At which biaxial strain in the (0001) plane does WN (WC type) have a mean nearest-neighbour distance of 2.191 Å? A deviation of up to 0.001 Å is accepted. The search uses LDA calculations run in SIESTA. Calculations can be performed at 0, +1, +2 and +3 % and at no other setting.

Run 1: 0 %. Result: 2.173 Å. The current value is too low. It is known that stretching a crystal usually moves its atoms apart. The next setting is chosen on that basis. The run uses +1 %. It gives 2.179 Å.

By a straight line through the last two points, the target lies near +3.0 %. +3 % is the nearest setting available. It yields 2.191 Å. This value is within the tolerance around the target of 2.191 Å. The search is complete after three runs.